To find a crystal with a minimum direct gap of 0.322 eV, within 0.070 eV, among 11 crystals of space group I4/mmm, we calculate the minimum direct gap of the candidates one by one, with LDA in GPAW. The geometry of each crystal comes from an earlier relaxation with PBEsol.

We already know the mean atomic mass of all candidates, as follows.

| candidate | mean atomic mass (u) |
|---|---|
| Bi2SO2 | 96 |
| Ca4Bi2O | 85 |
| Mg2ZnO3 | 27 |
| Na2PdH4 | 22 |
| Rb2HgO2 | 81 |
| BaO2 | 56 |
| BaCu2S2 | 66 |
| Pb3Te2Se | 159 |
| Na2PtH4 | 35 |
| Ta2O5 | 63 |
| Sr2TiO4 | 41 |

Earlier results for crystals of space group I4/mmm show that those with a higher mean atomic mass mostly have a smaller minimum direct gap, and this guides the choice.

First we calculate Ca4Bi2O and obtain 1.043 eV.

Since the value is too high, we pick a candidate with a higher mean atomic mass. That is Bi2SO2, at 96 u, which yields 1.565 eV.

The result for Bi2SO2 went against the rule of thumb, away from the target. This shows the mean atomic mass is not the whole story, and the search continues. Since the value is too high, we pick a candidate with a higher mean atomic mass. That is Pb3Te2Se, at 159 u, which yields 0.353 eV.

With this crystal the target of 0.322 eV is met, and the search ends after three runs.